Search for a specified density among crystals that contain gallium

Which of 15 crystals that contain gallium has a density of 6.875 g/cm³, to within 0.100 g/cm³? To answer this, the density is calculated for individual candidates in turn, using PET-OMat-S in UPET 0.3.1.

Known values of the mean atomic mass for the candidates are as follows.

| candidate | mean atomic mass (u) |
|---|---|
| TbYGa4 (P6/mmm) | 87.8 |
| AlGa5As2N4 (Cm) | 48.5 |
| Li2AlGaGe2 (F-43m) | 42.6 |
| ZrGa8 (I4/mmm) | 72.1 |
| Al4GaP5 (R3m) | 33.3 |
| GaInP2 (Pmn2_1) | 61.6 |
| AlGa2P3 (R3) | 43.2 |
| ScAl2GaIn2N6 (Cm) | 40.2 |
| Ga4As3P (Amm2) | 66.8 |
| CrGa2B2 (Imm2) | 42.6 |
| Y3Ga8 (Immm) | 75.0 |
| Ga4BAs5 (R3m) | 66.4 |
| AlGa2AsP2 (I-4m2) | 50.5 |
| BaGa2SnO6 (R32) | 49.1 |
| Ga2Ge2Te5 (Cm) | 102.5 |

Previous results for crystals that contain gallium suggest that a higher mean atomic mass is mostly accompanied by a higher density. The next candidate is chosen on this basis.

A first calculation, for Li2AlGaGe2, gives 3.880 g/cm³. To raise the result, the next crystal has a higher mean atomic mass: TbYGa4, at 87.8 u. Its calculation gives 6.888 g/cm³. This crystal meets the target of 6.875 g/cm³ within the tolerance and is the one sought.